# Reaching a target volume per atom in Li7Pb2 (Cmmm) by varying the strain along [100] under uniaxial stress

Goal: a volume per atom of 18.65 Å³ for Li7Pb2 (Cmmm), within 0.01 Å³, by choosing the strain along [100] under uniaxial stress. Method: PBE, run in the unnamed plane-wave code. Only the settings -0.75, 0, +0.75 and +1.5 % are open to us.

At 0 %, the first run yields 18.72 Å³. At this point the value is too high. A known fact helps here: stretching a crystal usually gives it more volume. It points the search toward −0.75 %. The value for −0.75 % is 18.66 Å³. The target was 18.65 Å³. This result lies within the tolerance, so we stop after two runs.